The band gap should be 1.07 eV, within 0.04 eV. Candidates: 13 crystals of space group R3m that contain germanium, calculated in turn with HSE06 in the unnamed code. Before the calculations, each structure was relaxed using r2SCAN.

Known mean atomic mass of each candidate:

| candidate | mean atomic mass (u) |
|---|---|
| Si3Ge11 | 63 |
| Ge11Sn3 | 83 |
| Si3Ge5 | 56 |
| Si7GeC8 | 23 |
| Ge5Sn3 | 90 |
| Cu3AgGe4P4S4 | 53 |
| CuGeAsSe | 73 |
| Si7Ge | 34 |
| V2GeC | 47 |
| Si3Ge4Pb | 73 |
| Si2GeSn | 62 |
| Si3Ge4Sn | 62 |
| Ge5Pb3 | 123 |

Earlier results for crystals of space group R3m that contain germanium show that those with a higher mean atomic mass mostly have a smaller band gap. This guides the choice of the next candidate. The search starts at Si3Ge4Sn, which gives a band gap of 0.45 eV. Below target. Next is Si7Ge, with a lower mean atomic mass of 34 u: 1.08 eV. The result is close enough to 1.07 eV, and the search ends with this crystal.